Problem: find the share of Nb replaced by V for which the entropy at 298 K of NbB2 (P6/mmm) equals 13.29 J/(K·mol of atoms) within a tolerance of 0.10 J/(K·mol of atoms). Calculations use PET-OMAD-S in UPET. Consider only 0, 33.3, 66.7 and 100 %, since runs at any other setting are not possible here.

The run at 66.7 % returns 12.14 J/(K·mol of atoms). This is too low. One run does not show which direction raises the value, so a second run is made at 100 %. It gives 10.67 J/(K·mol of atoms). Drawing a straight line through the last two results puts the target near 41 %. The closest setting available is 33.3 %. It gives 12.84 J/(K·mol of atoms). The last step went the right way but not far enough. The next run is at 0 %, further on, and gives 13.57 J/(K·mol of atoms). The settings 0 % and 33.3 % are neighbours, and the target 13.29 J/(K·mol of atoms) lies between their results, but neither result is within the tolerance. The closer of the two is 0 %, with 13.57 J/(K·mol of atoms). Linear interpolation between the two results reaches the target at about 13 %.